Runs with optB86b-vdW in VASP are used to find the number of layers at which MoS2 (P6_3/mmc) has a band gap of 1.8 eV, to within 0.1 eV. All crystal structures were relaxed beforehand with PBE+D3(BJ). Calculations are available only at the following settings: 1, 2, 3 and 5 layers.

A first calculation at 5 layers gives 0.9 eV.
The search proceeds to 3 layers and obtains 1.0 eV. This follows from the first run, made at the edge of the range, having returned too low a value, which left only one side to explore.
Continuing in the same direction, the next run is made at 2 layers, and gives 1.2 eV.
The change was in the right direction but too small. Going on to 1 layer gives 1.8 eV.
As this falls within the tolerance, the search is complete.